**Which of the crystals of space group Fm-3m that contain oxygen has the wanted lattice parameter a**

The task is to find which of 10 crystals of space group Fm-3m that contain oxygen has a lattice parameter a of 8.156 Å, give or take 0.020 Å. Each candidate is calculated in turn with PBEsol, using VASP.

The mean atomic mass of every candidate is already known and is listed in the table below.

```
candidate,mean atomic mass (u)
SrFe2SnO6,41.40
HfTaPb2O6,86.98
Ba2AlSbO6,51.94
Ba2ZnTeO6,56.36
K2NbVO6,31.80
Sr2HfGeO6,52.24
Ba2FeCoO6,48.54
Sr2CrWO6,50.71
BaCaTa2O6,63.53
Zr3SnO4F6,40.74
```

In earlier results for crystals of space group Fm-3m that contain oxygen, the mean atomic mass and the lattice parameter a have mostly risen together, so that a higher mean atomic mass meant a larger lattice parameter a. The search follows this trend.

1. The first candidate is Sr2CrWO6, whose lattice parameter a comes out at 7.789 Å.
2. The result is below the target. Turning to a crystal with a higher mean atomic mass, we pick Ba2ZnTeO6 (56.36 u) and get 8.142 Å.

The value now falls within the accepted range around the target, so this is the crystal the search was after.